# Ti3AlC2 (P6_3/mmc): setting the volume per atom by strain along [0001] under uniaxial stress

Calculations with PBEsol, run in Quantum ESPRESSO 7.5, are used to find the strain along [0001] under uniaxial stress at which Ti3AlC2 (P6_3/mmc) has a volume per atom of 12.549 Å³ to within 0.020 Å³. The choice of setting is confined to -1.5, 0, +1.5 and +3 %.

First run: 12.427 Å³ at 0 %. Because stretching a crystal usually gives it more volume, a value that is too low points towards +3 %. That setting yields 12.690 Å³. A straight line through the last two runs reaches the target at about +1.4 %. The nearest available setting is +1.5 %, which gives 12.555 Å³. That meets the target of 12.549 Å³ within the tolerance, and the search stops after three runs.